Among 8 crystals of space group Fd-3m, we searched for one with an elastic constant C44 of 22.9 GPa, within 3.0 GPa, calculating one candidate at a time with the unnamed plane-wave code at the PBE level.

From earlier calculations, the formation energy is available for all candidates. These values are listed below.

```
candidate  formation energy (eV/atom)
MnTe2                          -0.222
SnSe2                          -0.332
MnO2                           -1.638
La2Si2O7                       -2.823
MnSe2                          -0.478
MnS2                           -0.572
VAgO3                          -1.494
CsSe2O6                        -0.653
```

The choice among the candidates is guided by earlier results for crystals of space group Fd-3m, in which a higher formation energy mostly came with a lower elastic constant C44. Calculated first, VAgO3 has an elastic constant C44 of 47.1 GPa. With the result above the target, we turned to CsSe2O6, whose formation energy of -0.653 eV/atom is higher, and found 77.6 GPa. For CsSe2O6, the result moved away from the target rather than toward it, indicating that more than the formation energy is at play. As the result is too high, MnTe2 was taken next because of its higher formation energy, -0.222 eV/atom, and it gives 13.8 GPa. A linear estimate from the last two results places the target near a formation energy of -0.283 eV/atom. The closest remaining candidate is SnSe2, with -0.332 eV/atom. It gives 24.3 GPa. With this result, the search has found the crystal it was looking for, after four runs.